**Searching crystals of space group P3m1 that contain sulfur for a target density**

Among 13 crystals of space group P3m1 that contain sulfur, we seek one whose density is 3.4 g/cm³, to within 0.1 g/cm³. Runs in SevenNet with SevenNet-0 give the density candidate by candidate.

The table gives the known mean atomic mass of each candidate.

| candidate | mean atomic mass (u) |
|---|---|
| Zn2BeSe2S | 55.0 |
| MnCd2NiS4 | 58.3 |
| Cd6SeS5 | 76.1 |
| Mg3CdS4 | 39.2 |
| MgZn3Se2S2 | 55.3 |
| Cd7HgTe2S6 | 89.7 |
| Zn2CdHgS4 | 71.5 |
| Cd3TeS2 | 88.2 |
| MgZn3S4 | 43.6 |
| Hg3TeSeS | 140.1 |
| CdCu3S4 | 53.9 |
| Sn3TeSeS | 99.1 |
| Zn2Hg2SeS3 | 88.4 |

Earlier results for crystals of space group P3m1 that contain sulfur show a trend: the mean atomic masses and densities mostly rise together. This trend steers the choice of the next candidate.

We start with Zn2BeSe2S. Its density comes out as 4.4 g/cm³. Since the value is too high, we choose Mg3CdS4, whose mean atomic mass is lower at 39.2 u. Its result is 2.7 g/cm³. By a straight line through the last two results, the target lies near a mean atomic mass of 45.7 u. Closest among those left is MgZn3S4 with 43.6 u, and it gives 3.5 g/cm³. The result matches the target of 3.4 g/cm³ within the tolerance. This is the crystal the search looks for.